Searching films with (100) faces for a target ionisation energy

Which of the 11 films with (100) faces reaches an ionisation energy of 9.19 eV, within 0.20 eV, follows from calculations with HSE06@PBE in GPAW 26.7.0, run for one candidate at a time. The crystal structures come from an earlier relaxation with a different method, PBEsol. Earlier calculations give the band gap of each candidate, as the following table lists.

```
candidate        crystal structure              film  band gap (eV)
ZnCdO2(100)                 Pmn2_1            10.2 Å            2.2
BaCa2As2(100)               Cmc2_1             4.6 Å            1.3
AlGa2SbAs2(100)             Pmn2_1             4.1 Å            2.2
NaLaCd4P4(100)                P2/m            14.0 Å            1.6
TeSe5(100)                      C2            15.8 Å            0.9
AlGaInN3(100)                 P2_1             4.9 Å            1.9
ZrSe2(100)                  Pca2_1            10.0 Å            1.6
CaLi2SiO4(100)               I-42m            12.6 Å            5.6
CsHF2(100)                  I4/mcm            12.2 Å            8.4
AlGa2AsP2(100)               I-4m2             7.8 Å            1.8
Si3Ge(100)                    C2/m  19.0 Å, H-capped            1.4
```

In earlier results for films with (100) faces, the ionisation energy is mostly higher when the band gap is larger. The candidates are chosen with this in mind.

Starting with ZnCdO2(100), the search obtains 7.17 eV. Too low. A candidate with a larger band gap follows, namely CaLi2SiO4(100) at 5.6 eV, and yields 8.21 eV. The result falls short of the target. The search moves to a larger band gap and takes CsHF2(100) (8.4 eV), which gives 9.32 eV. This crystal meets the target of 9.19 eV, so no further candidate follows.